To find which of 11 crystals that contain molybdenum reaches a formation energy of -0.57 eV/atom within 0.02 eV/atom, the formation energy is calculated for one candidate after another with SevenNet-0+D3(BJ) in SevenNet 0.13.0.

Earlier calculations give the mean nearest-neighbour distance of each candidate:

```
candidate,structure,mean nearest-neighbour distance (Å)
Mo4Te3Se5,Pm,2.57
MoTeSe,R3m,2.60
W2Mo2TeSe7,P3m1,2.55
WMo3S8,Pmm2,2.40
MoSeS,R3m,2.45
WMoSe4,Amm2,2.53
Mo2TeSe3,P-3m1,2.57
Mo2TeSe3,P-6m2,2.57
MoS2,P6_3/mmc,2.40
WMoTe2Se2,P-6m2,2.63
Mo4TeSe7,Pm,2.55
```

Trend from earlier results, limited to crystals that contain molybdenum: larger mean nearest-neighbour distance, mostly higher formation energy. Candidates are picked accordingly.

Run 1 is MoSeS. Its formation energy is -0.88 eV/atom.

To bring the value up, Mo4Te3Se5 is taken next, with a larger mean nearest-neighbour distance of 2.57 Å. It gives -0.58 eV/atom.

The target value -0.57 eV/atom is met by this crystal, and the search stops.